Screening crystals that contain chlorine for a specified band gap

The aim here is to identify, among 9 crystals that contain chlorine, a crystal whose band gap equals 1.120 eV within 0.050 eV. Candidates are calculated one after another with LDA in CP2K. Prior to these calculations, all structures were relaxed with r2SCAN+D3(BJ). Known values of the mean atomic mass for all candidates are collected in the table below.

| candidate | structure | mean atomic mass (u) |
|---|---|---|
| TiCl3 | R-3 | 39 |
| H5C9SClO | P-1 | 12 |
| VClO | Pmmn | 34 |
| H5SeC9ClO | P-1 | 14 |
| As2H2C9S2Cl2 | P-1 | 23 |
| TiClO | Pmmn | 33 |
| H2C9S2N2Cl2 | P-1 | 16 |
| CuCl2 | C2/m | 45 |
| C4S3Cl4 | P-1 | 26 |

Previous results for crystals that contain chlorine indicate that the band gap is mostly smaller where the mean atomic mass is higher. This relation informs the selection.

1. For As2H2C9S2Cl2, the first candidate, the calculation yields 0.702 eV.
2. The result lies below the target. A candidate with a lower mean atomic mass is therefore selected, namely H5SeC9ClO, at 14 u, and its calculation yields 1.117 eV.

This crystal thus satisfies the criterion, and the search ends here.